The pressure at which GePbO2 (Cm) reaches a target band gap

This section describes how I searched for the pressure at which the band gap of GePbO2 (Cm) equals 1.473 eV within 0.007 eV, with calculations at the rev-vdW-DF2 level in Quantum ESPRESSO. Only 0, 0.5, 1 and 2 GPa can be used as settings.

The first run, at 0 GPa, gives 1.565 eV. First run: an extreme setting, and the value is too high. There is nothing further out in that direction, so the search moves the other way. 0.5 GPa gives 1.494 eV. Since the last step did not go far enough, I moved on to 2 GPa and obtained 1.395 eV. Drawing a straight line through the two most recent results puts the target at roughly 0.82 GPa. The nearest setting I can use is 1 GPa. It gives 1.458 eV. I could not find a setting within the tolerance. The target of 1.473 eV falls between the results for the adjacent settings 0.5 GPa and 1 GPa. The nearest result is that of 1 GPa, 1.458 eV. Linear interpolation between the two gives an estimate of about 0.79 GPa for the target.